The runs below seek the pressure at which Ti4Co7Ge6 (Im-3m) has a lattice parameter a of 7.5930 Å, within 0.0040 Å. All of them were carried out with PBE in the unnamed code. Calculations in this data set can be run only at 0, 1.5, 3, 4.5 and 6 GPa, and no intermediate settings are available.

A first calculation at 0 GPa returns 7.6578 Å. The result up to here was too high. Given that pressure usually shortens the lattice parameters, the appropriate next setting was 3 GPa, and it gave 7.6156 Å.

A linear estimate from the last two runs places the target near 4.6 GPa, so the next run is made at the nearest available setting, 4.5 GPa. It yields 7.5957 Å. With this the search was complete, since the result is within the tolerance.

The table below lists every run described above in the order in which it was carried out.

```
pressure (GPa)   a (Å)
0               7.6578
3               7.6156
4.5             7.5957
```